We want to find the share of Si replaced by Ge at which Si (diamond) has a density of 2.29 g/cm³, allowing a tolerance of 0.10 g/cm³. The calculations use PET-OMat-S in UPET. The available settings for this search are 0, 25, 62.5, 75 and 100 %, so the answer has to be taken from these alone.

A first calculation at 100 % gives a value of 5.03 g/cm³.
The starting setting was at one end of the range, and the value it produced is too high. This leaves only settings on one side to try. We therefore continue with 62.5 %, which yields 4.15 g/cm³.
Since the result is closer but still short of the target, we continue to 25 %, which yields 3.08 g/cm³.
That moved in the right direction, though not far enough. Continuing to 0 % gives 2.28 g/cm³.
This is within the tolerance of the target, so the search ends here.
Between the runs, the interpolated setting for exactly 2.29 g/cm³ is about 0.3 %.